Tuning the lattice parameter a of SiO2 (P4_12_12) by adjusting the share of Si replaced by C

The question is simple: for which share of Si replaced by C does the lattice parameter a of SiO2 (P4_12_12) come to 4.189 Å, within a margin of 0.050 Å? Calculations with PBEsol in the unnamed code supply the answer. Any answer has to come from a short list, since runs are available at 0, 25, 50, 75 and 100 % and nowhere in between.

At 25 %, the starting point, the result is 4.642 Å. The result lies above the target. To learn which way to move, we need a second point, so the next run is at 0 %. It comes out at 5.031 Å. Drawing a straight line through the two most recent results puts the target near 54 %. We run at 50 %, the closest setting on offer, and get 4.424 Å. On a straight line through the last two points, the target falls at about 69 %. The closest setting we can use is 75 %, and it yields 4.183 Å. That is within the tolerance, so the search stops here.